Which of 9 crystals of space group Pm-3m that contain carbon has a Debye temperature of 263.27 K, within 20.00 K? We calculate the Debye temperature for one candidate at a time, with PBE in Quantum ESPRESSO. Each candidate comes with a known mean atomic mass, listed below.

```
candidate,mean atomic mass (u)
La3AlC,91.1
Zr4CN3,52.4
ScRu3C,72.0
ZrRu3C,81.3
V4CN3,32.2
Sc3PbC,70.8
Y3PbC,97.2
La3PbC,127.2
AlNi3C,43.0
```

We draw on earlier results for crystals of space group Pm-3m that contain carbon. In these, a higher mean atomic mass mostly means a lower Debye temperature. That steers the choice.

The search begins with ScRu3C, at a Debye temperature of 554.69 K. The result lies above the target. The next candidate needs a higher mean atomic mass. We take La3PbC (127.2 u) and get 251.48 K. That matches the target of 263.27 K, and we stop here after two runs.